The search looks among 13 films with (110) faces for one with a minimum direct gap of 3.68 eV, within 0.20 eV. Each candidate is calculated in turn with r2SCAN in the unnamed plane-wave code. For each candidate, the mean nearest-neighbour distance was calculated earlier. These values appear below.

| candidate | crystal structure | film | mean nearest-neighbour distance (Å) |
|---|---|---|---|
| NaLuSeS(110) | I4_1md | 11.9 Å | 2.660 |
| TiO2(110) | C2/m | 10.6 Å | 1.824 |
| Cs3AlF6(110) | Fm-3m | 13.0 Å | 2.151 |
| BAs(110) | zinc blende | 11.8 Å | 2.043 |
| ZnMoO4(110) | P2/c | 3.6 Å | 1.786 |
| BeSnAs2(110) | I-42d | 4.0 Å | 2.294 |
| WSnO4(110) | I4_1md | 9.5 Å | 1.861 |
| LiF(110) | rock salt | 15.6 Å | 1.950 |
| CdPb4Te5(110) | I4/m | 14.2 Å | 3.002 |
| SnPbO3(110) | Cmcm | 6.2 Å | 2.073 |
| HgZnTe2(110) | I-42d | 6.7 Å | 2.644 |
| NbRuSb(110) | half-Heusler | 8.7 Å | 2.543 |
| Li5Zn7Cu2P7(110) | – | 14 Å, Cu at the surface | 2.424 |

Earlier results for films with (110) faces suggest a rule. A larger mean nearest-neighbour distance mostly comes with a smaller minimum direct gap. Candidates were chosen with this in mind. The search starts with BeSnAs2(110). The result is 1.44 eV. This is too low. A crystal with a smaller mean nearest-neighbour distance is next. This is WSnO4(110), with a mean nearest-neighbour distance of 1.861 Å. It gives 2.24 eV. This lies below the target. A smaller mean nearest-neighbour distance is needed. ZnMoO4(110) has 1.786 Å and gives 3.63 eV. This crystal is the one sought. The search needed three runs in total.